A search was made for the strain along [0001] under uniaxial stress at which the density of B2SbP (R3m) equals 4.82 g/cm³ to within 0.01 g/cm³, using PBEsol as implemented in VASP 6.6.1. Calculations are available only at -3, -1.5, 0, +1.5 and +3 %, so the search is confined to these settings.

Starting at 0 %, the calculation gives 4.93 g/cm³. It is known that stretching a crystal usually lowers its density. As the result so far was too high, the search continued with +1.5 %, yielding 4.88 g/cm³. Drawing a straight line through the last two points suggests a setting of about +3.3 %. The calculation at +3 %, the nearest possible value, gives 4.82 g/cm³. This lies within the tolerance, and the search ended there.